# Finding a crystal with a given band gap among crystals that contain lithium

In this example we search 14 crystals that contain lithium for a band gap of 4.9 eV, allowing 0.2 eV, and we calculate the band gap of one candidate at a time with PBEsol in ABINIT.

From earlier calculations we already know the mean nearest-neighbour distance of each candidate, as listed in the following table.

```
candidate	structure	mean nearest-neighbour distance (Å)
LiGaO2	P4_12_12	1.8611
K2LiBiI6	Fm-3m	3.1566
Sr2LiReO6	I4/m	2.0288
LiPd	WC type	2.6099
LiAg2Sn	Heusler	2.8381
LiBO2	P2_1/c	1.4976
LiNbSe3	P4mm	2.4670
LiI	wurtzite	2.7437
Ca2LiReO6	Fm-3m	2.0366
Li2HClO	Pnma	1.6115
LiTiO2	I4_1/amd	2.0113
RbLiBrF	R3m	2.6277
LiNbO3	P4mm	1.9255
LiClO3	Pnma	1.6042
```

Within crystals that contain lithium, earlier results show that a smaller band gap is mostly found together with a larger mean nearest-neighbour distance, and we let this guide the choice.

1. Beginning with LiAg2Sn, we find a band gap of 0.0 eV.
2. Since the value is too low, the search turns to a smaller mean nearest-neighbour distance, choosing LiClO3 (1.6042 Å). It gives 4.9 eV.

That falls within the tolerance, so the search ends here with this crystal after two runs.